We seek the strain along [11-20] under uniaxial stress at which Nb3W2Mo (P3m1) has a transverse strain of -0.55 %, to within 0.06 %. The transverse strain is calculated with optB88-vdW using CP2K. Consider only -1.6, -0.8, +0.8 and +1.6 %, since runs at any other setting are not possible here.

Start with -1.6 %. The result is 0.59 %. The current result is too high. It is known that a crystal that is stretched in one direction usually shrinks across it. The search therefore moves to -0.8 %, which gives 0.29 %.

A straight line through the last two runs reaches the target at about +1.44 %. The nearest available setting is +1.6 %, which gives -0.56 %. The result is within the tolerance of the target value, so no further run is needed. The search took three runs.